The task is to find, among 11 crystals that contain tantalum, one with a density of states near the Fermi level of 0.32 states/eV per atom within 0.01 states/eV per atom. Candidates are calculated one by one with r2SCAN in GPAW 26.7.0. Relaxation of the crystal structures was done first, with rev-vdW-DF2.

The mean atomic mass of each candidate is already known:

```
candidate           mean atomic mass (u)
TaMoSe4 (P-6m2)                       99
TaWSe3S (P3m1)                       106
TaSiC2 (Pmm2)                         58
TaC (R3m)                             96
TaMoTe2Se2 (P-6m2)                   115
TaMoS4 (Pm)                           68
TaReSe2S2 (P-6m2)                     98
TaMoSe2S2 (P-6m2)                     83
TaWSe4 (P-6m2)                       113
TaMoTe4 (P-6m2)                      131
TaWTe2Se2 (P-6m2)                    130
```

Earlier results for crystals that contain tantalum show that those with a higher mean atomic mass mostly have a higher density of states near the Fermi level. This guides the choice among the candidates.

For the first candidate, TaMoSe2S2, the density of states near the Fermi level comes out as 0.47 states/eV per atom. To lower the result, a crystal with a lower mean atomic mass is taken: TaSiC2 (58 u). Its result is 0.31 states/eV per atom. This crystal meets the target of 0.32 states/eV per atom within the tolerance and is the one that was looked for.